**Selecting from crystals of space group F-43m that contain tin by Fermi velocity**

Using r2SCAN in the unnamed plane-wave code, candidates from 11 crystals of space group F-43m that contain tin are calculated one after another until one has a Fermi velocity of 9.268 ×10⁵ m/s, within 0.300 ×10⁵ m/s.

Known volume per atom of the candidates, from earlier calculations, is listed below.

```
candidate  volume per atom (Å³)
Fe2NiSn                  13.444
NiCuAgSn                 14.902
Fe2IrSn                  14.568
Fe2RuSn                  14.284
Fe2CoSn                  13.313
Fe2PtSn                  15.005
LiZnAuSn                 17.445
LiCdAuSn                 19.197
LiScAuSn                 18.488
NiCu2Sn                  13.446
LiInAuSn                 20.438
```

The choice is guided by earlier results for crystals of space group F-43m that contain tin: where the volume per atom is larger, the Fermi velocity is mostly higher as well.

Fe2IrSn is run first and yields 4.321 ×10⁵ m/s. That is too low, so a crystal with a larger volume per atom is next: LiScAuSn, at 18.488 Å³. It gives 4.458 ×10⁵ m/s. To bring the value up, LiInAuSn follows, whose volume per atom of 20.438 Å³ is larger. Result: 9.245 ×10⁵ m/s. This crystal is the one looked for, found after three runs.